### Searching crystals that contain oxygen for a wanted band gap

Which of 11 crystals that contain oxygen has a band gap of 5.354 eV, within 0.200 eV? We calculate the band gap for one candidate at a time with HSEsol in VASP 6.6.1. All calculations start from structures that had already been relaxed with PBEsol. The candidates and their known mean atomic mass are as follows.

| candidate | mean atomic mass (u) |
|---|---|
| NiWO4 (P2/c) | 51.1 |
| Ba3GeO (Pm-3m) | 100.1 |
| Y2O3 (P-3m1) | 45.2 |
| Cd4SiSnO8 (I-4) | 51.7 |
| Ba2ScTaO6 (Fm-3m) | 59.7 |
| VPb2SbO6 (Amm2) | 68.3 |
| BaPbO3 (cubic perovskite) | 78.5 |
| BaSrZr2O6 (R3m) | 50.3 |
| ZrHfSi2O8 (I-4m2) | 37.8 |
| GeO2 (P3_221) | 34.9 |
| Sr2TaAlO6 (C2/m) | 47.9 |

For crystals that contain oxygen, a higher mean atomic mass has mostly gone along with a smaller band gap in earlier results. That trend guides which candidate to try.

The search opens with Ba3GeO, and its band gap is 0.000 eV. Too low, so a lower mean atomic mass is called for. The next choice is Cd4SiSnO8, at 51.7 u, and it yields 2.439 eV. That is too low, so we turn to a crystal with a lower mean atomic mass: GeO2, whose mean atomic mass is 34.9 u. It gives 5.242 eV. It therefore matches the target of 5.354 eV, and the search is complete.